Among 12 films that contain calcium, the aim was a density of states near the Fermi level of 0.379 states/eV per atom to within 0.020 states/eV per atom. Each candidate was calculated in turn with PBEsol in VASP 6.6.1.

Earlier calculations had given the mean nearest-neighbour distance for every candidate, as listed below.

| candidate | crystal structure | film | mean nearest-neighbour distance (Å) |
|---|---|---|---|
| CaMn2Sb2(11-20) | P-3m1 | 4.2 Å | 2.6907 |
| CaMnFeAs2(100) | I-4m2 | 5.7 Å | 2.4661 |
| Ca2P(10-11) | R-3m | 14.2 Å | 2.7701 |
| SrCaN(110) | P2/m | 12.6 Å | 2.3994 |
| Ca2AgGe(010) | Amm2 | 5.8 Å | 2.8528 |
| CaSi(100) | Cmcm | 13.5 Å | 2.7252 |
| CaLa2YCd4(110) | – | 11 Å, Y at the surface | 3.2098 |
| SrCaMg4(10-10) | P6_3mc | 5.5 Å | 3.2152 |
| CaBi2(001) | Cmcm | 4.5 Å | 3.0639 |
| CaSi2(11-20) | CdI2 type | 7.7 Å | 2.6309 |
| Ca2GaAg(010) | Amm2 | 8.2 Å | 2.8518 |
| CaSn(010) | Cmcm | 11.5 Å | 3.0845 |

We relied on a trend seen earlier for films that contain calcium, where those with a larger mean nearest-neighbour distance mostly also had a higher density of states near the Fermi level.

For the first candidate, Ca2P(10-11), the density of states near the Fermi level came out as 0.550 states/eV per atom. The value exceeded the target, so we moved to a smaller mean nearest-neighbour distance and took CaMnFeAs2(100) (2.4661 Å), which gave 0.745 states/eV per atom. For CaMnFeAs2(100), the value went the wrong way, which showed that the mean nearest-neighbour distance was not the only factor. We carried on. To bring the value down, we picked SrCaN(110), with a smaller mean nearest-neighbour distance of 2.3994 Å, and obtained 0.372 states/eV per atom. It met the target of 0.379 states/eV per atom, so no further crystals were examined.